This entry searches 10 crystals that contain bismuth for one with a density of 4.879 g/cm³, within 0.080 g/cm³. Candidates are calculated one by one with PBEsol+D3 in GPAW 26.7.0.

Known mean atomic mass for each candidate:

```
candidate,mean atomic mass (u)
In2BiAs (P-4m2),128.4
Ga4BiP3 (P-43m),72.6
Bi2Se3 (R-3m),131.0
InBiS3 (R3c),84.0
Bi2S3 (R-3m),102.8
Li3Bi (P6_3/mmc),57.4
AlBiS3 (R3c),66.4
GaBiS3 (R3c),75.0
LiMgBi (half-Heusler),80.1
CsNa2Bi (Heusler),97.0
```

Earlier results for crystals that contain bismuth show that a higher mean atomic mass mostly goes with a higher density. This guides the choice.

1. Run 1 is Bi2Se3. Its density comes out as 8.033 g/cm³.
2. Too high, so the search moves to a lower mean atomic mass. Li3Bi has 57.4 u and gives 4.808 g/cm³.

That matches 4.879 g/cm³. Search done after two runs.